## Finding the biaxial strain in its plane that gives Sn2SeS3 (single layer) a chosen minimum direct gap

For Sn2SeS3 (single layer) we are looking for the biaxial strain in its plane that gives a minimum direct gap of 1.358 eV, with a tolerance of 0.005 eV. The calculations use revPBE in GPAW. These calculations use structures that were relaxed with a different method, PBE. The list of possible settings is short: 0, +0.75, +1.5 and +3 %. Nothing outside that list can be run.

The first run is at 0 %, and it gives 1.323 eV. Since the first run sat at one end of the range and its value was already too low, there is only one direction left to go. So we move to +1.5 %, which gives 1.372 eV. From the last two runs, a linear estimate says about +1.07 %. We go to +0.75 %, as close as we can get, and the result is 1.349 eV. The settings +0.75 % and +1.5 % are next to each other, and the target of 1.358 eV falls between their results. Neither is close enough. The better of the two is +0.75 %, giving 1.349 eV. If we join the two results with a straight line, it reaches the target at about +1.04 %.